Which of 10 crystals that contain antimony has a band gap of 1.12 eV, within 0.02 eV? The band gap is calculated with AM05 in Elk, one candidate at a time. All calculations start from structures relaxed with r2SCAN.

Known values of mean atomic mass for all candidates are as follows.

```
candidate	structure	mean atomic mass (u)
AlGa2Sb3	I-4m2	88.62
In4SbAs3	P-43m	100.73
Al3GaSb4	P-43m	79.71
GaInSb2	P-4m2	107.02
InSb	zinc blende	118.29
Al3GaSb2As2	Cmm2	68.00
PdSbSe	P2_13	102.38
AlSbO3	cubic perovskite	39.35
Al3SbAs2	P3m1	58.76
In4SbAs2P	R3m	95.23
```

For crystals that contain antimony, earlier results indicate that the band gap is mostly smaller where the mean atomic mass is higher, which informs the choice of candidate.

First, Al3GaSb2As2 is calculated, giving 0.43 eV. AlSbO3 follows, as its mean atomic mass of 39.35 u is lower and the last result was too low. The result is 1.12 eV. This matches the target of 1.12 eV within the tolerance, and after two runs the crystal sought has been found.